The pressure at which the lattice parameter c of HgPbTeSe (P4/mmm) reaches 5.949 Å within 0.010 Å is sought. It is determined by PBEsol calculations with CP2K. Results can be obtained at 0, 2, 4 and 6 GPa and at no intermediate or additional settings.

The first run, at 6 GPa, gives 5.820 Å. It is known that pressure usually shortens the lattice parameters. With the current value too low, 2 GPa was therefore chosen next, and 5.914 Å was obtained. Linear estimation from the last two runs gives about 0.5 GPa. The run is made at 0 GPa, the closest available, with the result 5.970 Å. The search ends without a match. The results for 0 GPa and 2 GPa, which are adjacent settings, bracket 5.949 Å, yet both fall outside the tolerance. 0 GPa comes closest, at 5.970 Å. Linear interpolation places the target at roughly 0.7 GPa.